At which pressure does the density of AlPd3Bi2Cl2 (I-4m2) attain 8.05 g/cm³, within a tolerance of 0.02 g/cm³? This question is addressed by PBE+D3(BJ) calculations in VASP. Runs could be performed exclusively at 0, 0.5, 1 and 2 GPa, and no intermediate settings were considered.

A first calculation is made at 0 GPa, giving 7.96 g/cm³. The value obtained so far is too low. Since pressure raises the density, the next run used 0.5 GPa, which gave 8.05 g/cm³. This falls within the tolerance, and the search is accordingly concluded.